We look for the share of In replaced by Al at which ScIn2N3 (Cc) has a formation energy of -0.9267 eV/atom (to within 0.0500 eV/atom), using PBE in GPAW 26.7.0. Runs can be performed at 0, 25, 50, 75 and 100 %, but not at any intermediate setting.

A first run at 100 % gives -1.4105 eV/atom. Our first choice was an extreme setting, and its result was too low. All remaining candidates therefore lie on one side, and 75 % comes next, with a result of -1.1457 eV/atom. Fitting a straight line to the last two runs gives about 54 %. Running at 50 %, the nearest setting, yields -0.9167 eV/atom. The result falls within the tolerance, and no further runs are needed.